The target is a minimum direct gap of 2.190 eV ± 0.020 eV for AlGa2As2P (Cm). The biaxial strain in the (001) plane is varied and each setting is evaluated with HSE06@PBE in GPAW. All structures had been relaxed with PBEsol prior to these calculations. Calculations are available only at the following settings: -2, -1, 0, +1 and +2 %.

The search starts at +1 %, giving 1.977 eV.

The result is below the target. A single run does not indicate the direction, so -1 % is tested next, giving 2.203 eV.

The target of 2.190 eV is thus reached within tolerance after two runs.

The interpolated setting for exactly 2.190 eV is about -0.88 %.